# Search over pressure for a chosen band gap in Rb2S (antifluorite)

This section records a search for the pressure that brings the band gap of Rb2S (antifluorite) to 3.0 eV, with a tolerance of 0.1 eV. All runs use HSE03 in VASP. The structures used had previously been relaxed with PBEsol. Calculations are available only at the following settings: 0, 2, 4 and 6 GPa.

A first calculation at 0 GPa gives 2.8 eV. With the first value too low at an end of the available range, all remaining settings lie on one side of it. Next comes 2 GPa, at which the result is 3.0 eV. This value is acceptable, being within the tolerance, and the search concludes with two runs in all.